This search aimed to find, among 16 films that contain bromine, one whose ionisation energy came within 0.100 eV of 5.841 eV. Each candidate was calculated in turn with PBE using CP2K. Earlier calculations had provided the band gap for every candidate. These values are given in the following table.

| candidate | crystal structure | film | band gap (eV) |
|---|---|---|---|
| CaBrCl(111) | – | 8 Å, Br at the surface | 4.94 |
| Cs2PtBr4F2(110) | – | 8 Å, F at the surface | 1.66 |
| SrBiBrO2(100) | Cmcm | 5.9 Å | 2.24 |
| Ca3Pb2Br10(001) | – | 11 Å, Pb at the surface | 3.03 |
| Ca2BrF3(010) | – | 7 Å, Br at the surface | 4.81 |
| Ag3BrCl2(100) | Immm | 8.0 Å | 1.16 |
| Na2BrF(110) | P4/mmm | 5.6 Å | 4.69 |
| Cs2BrCl(10-10) | R-3m | 5.9 Å | 3.89 |
| CaBr2(001) | – | 11 Å, Ca at the surface | 4.07 |
| Ca3Sn2Br10(001) | – | 11 Å, Sn at the surface | 2.84 |
| CuAgBr2(11-20) | R3m | 4.2 Å | 1.25 |
| CsTlBrCl(110) | P4mm | 10.3 Å | 3.18 |
| SrCa2Br2F4(110) | – | 10 Å, Br at the surface | 4.28 |
| Sr2Ca2H7Br(010) | – | 14 Å, Br at the surface | 3.18 |
| Cs2PtI2Br4(110) | – | 8 Å, I at the surface | 0.89 |
| KAlBrF3(100) | – | 7 Å, Br at the surface | 4.54 |

The choice was guided by earlier results for films that contain bromine, in which a larger band gap mostly went with a higher ionisation energy.

For the first candidate, Sr2Ca2H7Br(010), the calculation gave an ionisation energy of 6.056 eV. The result was too high. A candidate with a smaller band gap was therefore chosen, Ca3Sn2Br10(001) at 2.84 eV, and it gave 6.364 eV. Against the rule of thumb, the result for Ca3Sn2Br10(001) lay further from the target than before. The band gap therefore did not account for everything, and the search proceeded. As the result lay above the target, SrBiBrO2(100) was taken next for its smaller band gap of 2.24 eV, and it gave 6.114 eV. A linear estimate from the last two results put the target near a band gap of 1.58 eV. The closest remaining candidate was Cs2PtBr4F2(110) (1.66 eV), which gave 5.806 eV. This was the crystal that had been sought, and the search ended there.